# Target volume per atom for Si (diamond) and the share of Si replaced by C that yields it

Search for Si (diamond): at what share of Si replaced by C is the volume per atom equal to 5.6 Å³, within 0.5 Å³? Each run is a PET-OMat-S calculation in UPET. Runs are available only at 0, 37.5, 50, 87.5 and 100 %.

First run: 37.5 %, giving 12.7 Å³. That is too high. One run does not show which way to go. A second run is made at 0 %. It gives 20.4 Å³. By a straight line through the last two results, the target lies near 72 %. So the next run is at 87.5 %. It gives 6.9 Å³. A straight line through the two latest runs meets the target at about 96 %. At 100 %, the nearest setting, the run gives 5.7 Å³. That is close enough to 5.6 Å³. Search done after four runs.